Tuning the change in volume per atom of GaCu3N (Pm-3m) by pressure

At which pressure does GaCu3N (Pm-3m) have a change in volume per atom of -5.58 %, within 0.30 %? This is determined with r2SCAN calculations in the unnamed code. Only the following settings are available for runs: 2.5, 5, 7.5 and 10 GPa.

Starting at 2.5 GPa gives -1.78 %.

The first run already used a setting at the end of the range, and its value came out too high. That leaves only the settings on one side of it, so the next run uses 5 GPa. It gives -3.39 %.

A straight-line estimate gives about 8.4 GPa. The nearest setting, 7.5 GPa, yields -4.86 %.

The step moved toward the target but fell short, so 10 GPa is next: -6.21 %.

Look at 7.5 GPa and 10 GPa. No other setting lies between them. The target of -5.58 % falls between their results. But both results miss the tolerance. So the search ends with 10 GPa as the closest, at -6.21 %. Drawing a straight line between the two results gives about 8.8 GPa.

All runs are collected in the following table in the order of execution.

| pressure (GPa) | change in volume (%) |
|---|---|
| 2.5 | -1.78 |
| 5 | -3.39 |
| 7.5 | -4.86 |
| 10 | -6.21 |